We look among 10 crystals that contain carbon for one with an effective electron mass of 0.839 mₑ, within 0.030 mₑ. The candidates are calculated one after the other with r2SCAN, using the unnamed code. Each candidate's minimum direct gap, known from earlier work of this kind, is given in the table that follows.

```
candidate           minimum direct gap (eV)
CaMgC2O6 (R-3)                         6.25
CaZnC2O6 (R-3)                         5.71
ScGa3C3 (P6_3/mmc)                     1.83
TiSiC2 (P-4m2)                         0.82
Si4SnC5 (P3m1)                         2.70
Si4GeC5 (P3m1)                         3.41
GeC (P6_3mc)                           3.51
LuIn3C3 (P6_3/mmc)                     0.48
ZrSi4C5 (P3m1)                         1.28
CaCdC2O6 (R-3)                         5.04
```

For crystals that contain carbon, previous results indicate that the effective electron mass is mostly larger where the minimum direct gap is larger. The search makes use of this when choosing the next crystal.

Starting with CaMgC2O6, we obtain an effective electron mass of 1.663 mₑ. That is too high, so the next candidate is a crystal with a smaller minimum direct gap: Si4SnC5, whose minimum direct gap is 2.70 eV. It gives 0.360 mₑ. Assuming a straight line through the last two results gives an estimated minimum direct gap of 4.01 eV. Of the candidates still open, GeC, with 3.51 eV, is closest. It gives 0.359 mₑ. The result for GeC moved away from the target, against the rule of thumb, so minimum direct gap is not all that counts. The search goes on. Since the value falls short of the target, the next candidate should have a larger minimum direct gap. This is CaZnC2O6, at 5.71 eV, which yields 1.011 mₑ. From the last two results, a straight line suggests a minimum direct gap of about 5.13 eV. The remaining candidate closest to this is CaCdC2O6 (5.04 eV), giving 0.819 mₑ. This is the crystal that was sought, so the search stops after five runs.